**Finding a crystal with a set ionisation energy among films that contain oxygen**

Here the question was which of 15 films that contain oxygen reaches an ionisation energy of 5.50 eV, to within 0.10 eV. The candidates were done one after another with AM05 in SIESTA 5.4.2. Before these calculations, the structures were relaxed with PBE, which is a different method from the one used for the values here.

Previous calculations provide the band gap of all candidates, as follows:

| candidate | crystal structure | film | band gap (eV) |
|---|---|---|---|
| Al4GeO8(001) | C2/m | 15.2 Å | 1.8 |
| SiO2(110) | I-4 | 18.8 Å | 3.9 |
| MgO(110) | zinc blende | 8.2 Å | 2.8 |
| ZnSiO3(100) | C2/m | 17.8 Å | 1.3 |
| Al2O3(0001) | R-3c | 8.7 Å | 4.8 |
| NaAlO2(010) | Pna2_1 | 10.6 Å | 3.1 |
| Ba2LaNbO6(010) | C2/m | 12.3 Å | 3.0 |
| LuNbO4(001) | P2/c | 10.5 Å | 3.1 |
| TiO2(001) | Pnma | 18.1 Å | 2.4 |
| ZrO2(100) | Pca2_1 | 10.6 Å | 3.7 |
| Li2PdO2(010) | Immm | 7.6 Å | 0.7 |
| HfO2(010) | P2_1/c | 10.4 Å | 2.3 |
| AlAuO2(11-20) | P6_3/mmc | 5.9 Å | 1.2 |
| MgZnO2(100) | C2/m | 12.9 Å | 2.3 |
| Zr3HfO8(001) | Immm | 10.4 Å | 2.6 |

The choice is guided by earlier results for films that contain oxygen: in those, a larger band gap mostly came with a higher ionisation energy.

1. I started with ZnSiO3(100), which gives 6.21 eV.
2. Too high, so the next choice is a crystal whose band gap is smaller. That is Li2PdO2(010), at 0.7 eV, and it comes out at 4.07 eV.
3. Drawing a straight line through the last two points, the target should lie near a band gap of 1.1 eV. The closest remaining candidate is AlAuO2(11-20) at 1.2 eV, which gives 5.46 eV.

This is close enough to the target of 5.50 eV, so the search ends here, after three runs.